Among 10 crystals of space group P4/mmm, one with a phonon-limited resistivity at 300 K of 11.5 μΩ cm to within 0.8 μΩ cm is sought. Each candidate in turn is calculated with PBEsol in the unnamed plane-wave code.

From earlier calculations, the Drude plasma energies of the candidates are as follows.

| candidate | Drude plasma energy (eV) |
|---|---|
| CoNiSi2 | 5.410 |
| Ta2AlCu | 4.888 |
| InNi2Au | 3.532 |
| Zr2Hf2O | 4.863 |
| LiMg | 7.020 |
| NbAl3Ni2 | 4.877 |
| TaVW2 | 7.818 |
| TiGa | 4.974 |
| NbWMo2 | 7.824 |
| Pt3Ir | 7.274 |

Previous results for crystals of space group P4/mmm show Drude plasma energy and phonon-limited resistivity at 300 K mostly moving in opposite directions, those with a higher Drude plasma energy having a lower phonon-limited resistivity at 300 K. This guides the selection. For Ta2AlCu, the first candidate, the calculated phonon-limited resistivity at 300 K is 27.6 μΩ cm. The value exceeds the target, so the search moves to a higher Drude plasma energy, taking Pt3Ir (7.274 eV). Its result is 11.4 μΩ cm. With this result the search is complete after two runs, and this crystal is the one sought.